# The band gap of ZrHfO4 (Pc) as a function of biaxial strain in the (001) plane

I now ask what biaxial strain in the (001) plane brings the band gap of ZrHfO4 (Pc) to 4.544 eV, allowing a tolerance of 0.009 eV. To find out, I carried out a series of r2SCAN calculations in the unnamed plane-wave code. The available data are limited to the settings -1, -0.5, 0, +0.5 and +1 %.

At 0 %, the starting point, the result is 4.469 eV.

The value is below the target, and a single run does not show which way to go. A second calculation at +1 % gives 4.379 eV.

Drawing a straight line through the two most recent points, I expect the target at about -0.83 %. The nearest setting I can use is -1 %, giving 4.550 eV.

The result falls within the tolerance, and three runs were enough to reach it.